This section seeks the pressure that brings the lattice parameter c of MoS2 (P6_3/mmc) to 11.5862 Å within 0.0400 Å, using a series of PBE+D3(BJ) calculations in GPAW 26.7.0. The set of settings at which calculations were possible is limited to 0, 2, 4 and 8 GPa.

A first run is made at 2 GPa, giving 11.7955 Å.

The value obtained so far is too high. Since pressure usually shortens the lattice parameters, the next run uses 4 GPa, which gives 11.6134 Å. With this result inside the tolerance, the search is complete after two runs.